Using PBEsol in VASP 6.6.1, we search for the strain along [0001] under uniaxial stress that gives ZnSnO3 (R-3) a transverse strain of 0.112 %, within a tolerance of 0.020 %. In this set of calculations, runs are possible at -1, -0.5, +0.5 and +1 % and nowhere in between.

Starting at +0.5 %, we obtain -0.114 %. So far the result is too low. We know that a crystal that is stretched in one direction usually shrinks across it. That points us to -1 %, and this run gives 0.233 %. A straight line through the last two runs reaches the target at about -0.48 %. The nearest available setting is -0.5 %, and it gives 0.114 %. This is within the tolerance, and no further runs are needed.